For NaInO (P4/mmm), the aim is a density of 4.93 g/cm³, within 0.01 g/cm³. The question is what biaxial strain in the (001) plane gets there, and PBE calculations in Quantum ESPRESSO answer it. The search is confined to -1.5, -0.75, 0, +0.75 and +1.5 %, as these are the only settings at which runs can be made.

To begin with, a calculation at 0 % yields 4.86 g/cm³.

It is well established that stretching a crystal usually lowers its density. Given that the current value is too low, -0.75 % is the natural next choice, and it yields 4.93 g/cm³. That is within the tolerance, so the search ends after two runs.